With HSE06 in VASP, 10 crystals that contain tantalum are calculated one at a time until a band gap within 0.10 eV of 3.37 eV is found. Before these calculations, all structures were relaxed with r2SCAN.

The mean atomic mass of each candidate is already known and is listed below.

```
candidate	mean atomic mass (u)
YScTa2O8 (P2)	52.0
TaWSi4 (P4/nmm)	79.5
TaMoC2 (P4/mmm)	75.2
Ta3NbO10 (Cm)	56.8
Ta2Nb2VN5 (P-6m2)	66.9
TaFeO4 (P2/c)	50.1
TaWSi4 (P4/mmm)	79.5
TaNbO4 (Cmmm)	56.3
LiTaO2 (P6_3/mmc)	55.0
Li7TaAs4 (C2/c)	44.1
```

Within crystals that contain tantalum, the mean atomic mass and the band gap have so far tended to move in opposite directions, those with a higher mean atomic mass mostly having a smaller band gap. This informs the selection. The search starts with Ta2Nb2VN5, which gives 0.00 eV. This is too low, so a crystal with a lower mean atomic mass is taken next: TaFeO4, with 50.1 u. It gives 3.30 eV. This crystal meets the target of 3.37 eV, which concludes the search after two runs.